Using PET-MAD-S 1.6 in UPET, we calculate the mean nearest-neighbour distance of GaP (zinc blende) at several values of the pressure until it reaches 2.3494 Å, within 0.0007 Å. Calculations are available only at 0, 0.5, 1 and 1.5 GPa, so the answer has to be chosen from among these settings.

The first run, at 0 GPa, gives 2.3594 Å. The result up to now is too high. It is known that pressure usually brings the atoms closer together, so the setting should be changed in that sense, and we therefore try 0.5 GPa, obtaining 2.3544 Å. Drawing a straight line through the last two results, we expect the target near 1.00 GPa. We therefore run at 1 GPa, the closest available setting, and obtain 2.3496 Å. With 2.3496 Å at 1 GPa, the target of 2.3494 Å is met, and the search ends after three runs.

The following table gathers the runs from the steps above, kept in the sequence in which they were made.

```json
[
  {"pressure (GPa)": 0, "mean nearest-neighbour distance (Å)": 2.3594},
  {"pressure (GPa)": 0.5, "mean nearest-neighbour distance (Å)": 2.3544},
  {"pressure (GPa)": 1, "mean nearest-neighbour distance (Å)": 2.3496}
]
```